Using vdW-DF-C09 in SIESTA, I calculated the net spin moment per atom for one candidate at a time, to find which of 8 films that contain iron reaches 0.8 μB within 0.1 μB. Before these calculations, the structures were relaxed with PBEsol. From earlier calculations, the density of states near the Fermi level of every candidate is already known. The values are as follows.

```
candidate,crystal structure,film,DOS within 0.2 eV of the Fermi level (states/eV per atom)
FeNi(001),C2/m,12.8 Å,0.9
Mn3Fe3Sn2(0001),–,"8 Å, Fe at the surface",1.0
FeNi3(111),Cu3Au type,8.1 Å,0.8
FeMoSi2(001),P2_1,4.7 Å,0.9
Fe2O3(10-11),R-3c,5.8 Å,0.8
Al5Fe2Ni7(110),–,"14 Å, Fe at the surface",0.6
LaFeSi(100),P4/nmm,4.0 Å,0.4
FeGe(10-10),P6/mmm,14.1 Å,0.7
```

Earlier results for films that contain iron show that those with a higher density of states near the Fermi level mostly have a larger net spin moment per atom. I used this to guide the choice of candidates. The first calculation, for LaFeSi(100), gave 0.3 μB. The result being too low, the next candidate was Al5Fe2Ni7(110), which has a higher density of states near the Fermi level (0.6 states/eV per atom). It gave 0.5 μB. Since this falls short of the target, I turned to a crystal with a higher density of states near the Fermi level, namely FeGe(10-10) (0.7 states/eV per atom), and obtained 0.7 μB. This is the crystal sought. The search took three runs in total.